To find the pressure that brings the minimum direct gap of Sr2ZrSnO6 (P4/mmm) to 5.727 eV within 0.030 eV, runs with PBE0@PBE in GPAW 26.7.0 are made at several settings. Structural relaxation preceded these calculations and was done with PBE. Runs could be performed at 0, 3, 6 and 9 GPa and at no other settings.

At 0 GPa, the first run yields 5.122 eV. With the first run placed at the extreme end of the range and its result too low, the search could only move in one direction. 6 GPa was therefore tried next, giving 5.542 eV. A straight line through the last two runs reaches the target at about 8.6 GPa. The nearest available setting is 9 GPa, which gives 5.731 eV. The result falls within the tolerance, which concluded the search.